Among 11 crystals that contain aluminium, I am looking for one with a Young's modulus of 230 GPa, within 6 GPa. I calculate the Young's modulus one candidate at a time with SevenNet-l3i5 in SevenNet.

For each candidate, the formation energy from earlier calculations is listed below.

```
candidate            formation energy (eV/atom)
Na6ZnAl2 (C2/m)                           0.083
ScAl2InO6 (R3)                           -2.692
Al3AsPN (P3m1)                           -0.546
ZnAlInO4 (Imma)                          -2.006
YSc4AlIn2N8 (Pm)                         -1.196
AlW2Mo2S8 (Imm2)                         -0.786
Sc5Al2As7 (C2/m)                         -1.001
Al3Ga2Sb2P3 (R3m)                        -0.331
Al2Ni2Cu3Ag (Pmm2)                       -0.211
Al3NiIrRu (P4mm)                         -0.787
Al4Co3Ni2Ru3 (P2/m)                      -0.396
```

For crystals that contain aluminium, the Young's modulus is mostly lower where the formation energy is higher, according to earlier results. This guided my choice.

1. The first candidate is AlW2Mo2S8, with a Young's modulus of 67 GPa.
2. The value is too low. So the next pick is ScAl2InO6, whose formation energy is lower, at -2.692 eV/atom. It gives 232 GPa.

This crystal is the one that matches the target of 230 GPa, so the search is complete.